Sought: the biaxial strain in its plane that brings the electron affinity of NiCl2 (single layer) to 4.37 eV, within 0.01 eV. Each run uses HSE06 in Quantum ESPRESSO. Geometries come from a prior relaxation with PBEsol. The choice is limited to -1.2, 0, +1.2 and +2.4 %, since calculations are possible at these settings and at no others.

A first run at 0 % yields 4.43 eV.

The value is too high. One run gives no direction, so the next run is at +1.2 %, giving 4.49 eV.

A straight line through the last two runs reaches the target at about −1.2 %. The nearest available setting, −1.2 %, gives 4.37 eV.

That result is within the tolerance, and the search stops after three runs.